### Finding the biaxial strain in the (001) plane at which GeO2 (Pbcn) reaches a target minimum direct gap

The minimum direct gap of GeO2 (Pbcn) is to reach 4.20 eV, within 0.02 eV, by a suitable choice of biaxial strain in the (001) plane. Calculations with HSE06 in VASP find it. Structures: relaxed with r2SCAN before the calculations reported here. The search is restricted to -1.5, -0.75, 0, +0.75 and +1.5 %, since no other settings can be run.

We begin at 0 % and obtain 4.02 eV.

One run below the target fixes no direction, so a second is made at +0.75 %, giving 3.91 eV.

A straight line through the last two runs reaches the target at about -1.23 %. The nearest available setting is -1.5 %, which gives 4.25 eV.

The target lies between the results at -1.5 % and 0 %, so -0.75 %, between the two, comes next. It gives 4.14 eV.

Neither -1.5 % nor -0.75 % is within the tolerance, although 4.20 eV lies between their results. Of the two, -1.5 % is closer, with 4.25 eV. Straight-line interpolation puts the target at about -1.16 %.